This part looks for the strain along [111] under uniaxial stress that gives Be2C (antifluorite) a mean nearest-neighbour distance of 1.842 Å, within 0.002 Å. All runs use r2SCAN in the unnamed code. We can only run the calculation at -2.25, -1.5, -0.75 and 0 %.

At 0 %, the first run gives 1.871 Å.

With the value too high at this point, the physics helps: stretching a crystal usually moves its atoms apart. Following that, the next setting is −0.75 %, which gave 1.856 Å.

A straight line through the last two runs reaches the target at about −1.45 %. The nearest available setting is −1.5 %, which gives 1.841 Å.

That falls within the tolerance, which finishes the search after three runs.